### Target minimum direct gap: a search through crystals of four elements

Aim of this series: pick out, from 9 crystals of four elements, a crystal with a minimum direct gap of 1.67 eV within 0.09 eV, calculating one candidate at a time with BLYP in SIESTA. Geometry: relaxed with r2SCAN prior to the calculations recorded here. Known beforehand, the mean atomic mass of each candidate is listed below.

```
candidate,structure,mean atomic mass (u)
MgZn3CdSe5,Imm2,72.77
SrCaCd4As4,C2/m,87.70
HfSi2SnO8,Imm2,40.11
BaCd2AsP,P4mm,93.61
AlGaAsP,Pmm2,50.65
SiGeP2O,P2_1,35.73
LaYSc2O6,R32,41.37
MgZnCd2S4,P3m1,55.34
SrCaCd4P4,C2/m,70.12
```

Previous results for crystals of four elements had shown that the minimum direct gap was mostly smaller where the mean atomic mass was higher. This was used to pick candidates.

Run 1 was on MgZn3CdSe5. The minimum direct gap came to 1.38 eV. To bring the value up toward the target, a lower mean atomic mass was tried: SrCaCd4P4, at 70.12 u, which gave 0.91 eV. Contrary to the guide, SrCaCd4P4 gave a result further from the target, which showed that the mean atomic mass was not all that counted. Search continued. Result too low. Moved to a lower mean atomic mass with AlGaAsP (50.65 u): 1.74 eV. The value fell within the tolerance, so the search ended with this crystal.